# Formation energy among crystals that contain scandium

The search looked for a formation energy of -3.4635 eV/atom, within 0.1000 eV/atom, among 12 crystals that contain scandium. Each candidate was calculated in turn in the unnamed code at the r2SCAN level.

The following table lists the volume per atom of every candidate, as obtained in earlier calculations.

```
candidate	volume per atom (Å³)
RbScSeO (Pmm2)	26.814
ScTaPb2O6 (Pmm2)	13.758
LuScAl2O6 (I-42m)	9.565
ScZrAg3Hg3 (Pm)	19.882
ScAl2Ga3N6 (P3m1)	11.540
Mg2Sc6C (Fm-3m)	21.914
ScTaMnCo (P4mm)	14.604
Sc2TaBiO8 (I-4)	11.357
ScGa2N3 (P3m1)	12.383
LuScAs2O8 (I-4m2)	12.071
ScOs2 (P6_3/mmc)	16.512
ScInO3 (R-3c)	12.320
```

For crystals that contain scandium, earlier results indicated that the formation energy was mostly higher where the volume per atom was larger. This rule guided the search.

ScGa2N3 was calculated first. Its formation energy was -0.9821 eV/atom. Too high. The search moved to a smaller volume per atom and chose LuScAl2O6, at 9.565 Å³, which gave -3.4558 eV/atom. This was the crystal sought, and the search ended after two runs.